The aim is the biaxial strain in the (001) plane at which the in-plane stress of PdH12C12N2Cl4 (P-1) comes to -0.12 GPa, within 0.02 GPa. The runs use HSE06+D3 in VASP 6.6.1. Calculations are available only at -1, -0.5, +0.5 and +1 %.

The first run, at +0.5 %, gives 0.17 GPa.

So far the result is too high. Because more stretching needs more tensile stress, the search moves to -1 %. The result there is -0.12 GPa. This is within the tolerance, so the search ends.